In this exercise we search among 12 oxygen-doped crystals that contain nitrogen for one whose change in volume per atom is -0.421 % within 0.040 %. Each candidate is calculated in turn with r2SCAN in VASP 6.6.1.

The table below lists, for each candidate, the distance to the site's neighbours obtained in earlier calculations.

| candidate | crystal structure | defect | mean distance to neighbours (Å) |
|---|---|---|---|
| ZrHf3N4 | Pm-3m | O-doped, cell of 32 atoms | 2.368 |
| Sc3Al2N5 | R-3m | O-doped, cell of 40 atoms | 2.213 |
| Ti4C3N | Pm-3m | O-doped, cell of 32 atoms | 2.209 |
| TiN | NiAs type | O-doped, cell of 36 atoms | 2.166 |
| MgSnN2 | R3m | O-doped, cell of 28 atoms | 2.094 |
| AlGa3P2N2 | P3m1 | O-doped, cell of 32 atoms | 2.142 |
| TiMoN2 | P-3m1 | O-doped, cell of 36 atoms | 2.204 |
| TaNb3N4 | Cm | O-doped, cell of 24 atoms | 2.252 |
| Y2Sc3N5 | Immm | O-doped, cell of 30 atoms | 2.367 |
| ScN | P6_3/mmc | O-doped, cell of 32 atoms | 2.223 |
| ZrTiN | Pmn2_1 | O-doped, cell of 24 atoms | 2.198 |
| Fe2N | P-31m | O-doped, cell of 27 atoms | 2.075 |

For oxygen-doped crystals that contain nitrogen, earlier results indicate that distance to the site's neighbours and change in volume per atom mostly run against each other. A larger distance to the site's neighbours tends to mean a smaller value of change in volume per atom, and we let this steer the search. The search opens with O-doped Sc3Al2N5, whose change in volume per atom is -0.167 %. We are above the target and therefore move to a larger distance to the site's neighbours. For O-doped TaNb3N4, at 2.252 Å, we find 0.131 %. This time the rule of thumb fails: O-doped TaNb3N4 lies further from the target than before, so the distance to the site's neighbours cannot be all that counts. The search continues. Since the result is too high, we choose O-doped Y2Sc3N5, whose distance to the site's neighbours of 2.367 Å is larger. The calculation gives -0.424 %. So the answer is O-doped Y2Sc3N5, with -0.424 %, found after three runs.